This search goes through 9 crystals of two elements looking for a minimum direct gap of 1.3 eV within 0.2 eV. The minimum direct gap of each candidate comes from a separate MS2 calculation in GPAW 26.7.0. Before these calculations, the crystal structures had been relaxed with PBEsol. Each candidate's mean atomic mass is available from the outset and is listed below.

| candidate | structure | mean atomic mass (u) |
|---|---|---|
| FeS2 | Pnnm | 40 |
| TiGe | zinc blende | 60 |
| Ge3N4 | P31c | 39 |
| KF | rock salt | 29 |
| Al2O3 | R-3c | 20 |
| ZnS | P6_3mc | 49 |
| Ga2O3 | R-3c | 37 |
| In2O3 | R-3c | 56 |
| Sc2O3 | P-3m1 | 28 |

Previous results for crystals of two elements show minimum direct gap mostly decreasing as mean atomic mass increases, so the candidates are chosen with that in mind.

1. We start with Ge3N4, which gives 2.6 eV.
2. The result is above the target. Next is ZnS, whose mean atomic mass is higher at 49 u, and it comes out at 2.6 eV.
3. That is too high, so we move to a crystal with a higher mean atomic mass: In2O3, at 56 u. It gives 1.4 eV.

This is the crystal we were looking for, and the search ends here.